**What pressure gives RbLiTa2O6 (R32) the band gap we are after**

Calculations with PBE0@PBE, run in GPAW 26.7.0, are used to find the pressure that brings the band gap of RbLiTa2O6 (R32) to 4.935 eV, allowing 0.010 eV either way. The crystal structures had already been relaxed with PBEsol before these calculations were made. Any answer has to come from a short list, since runs are available at 0, 5, 10 and 20 GPa and nowhere in between.

At 0 GPa, the starting point, the result is 4.816 eV. The search began at an extreme setting, and the result came out too low. That leaves settings on one side only. Trying 10 GPa next gives 5.005 eV. Drawing a straight line through the two most recent results puts the target near 6.3 GPa. We run at 5 GPa, the closest setting on offer, and get 4.938 eV. With 4.938 eV at 5 GPa, the target is met, after three runs in all.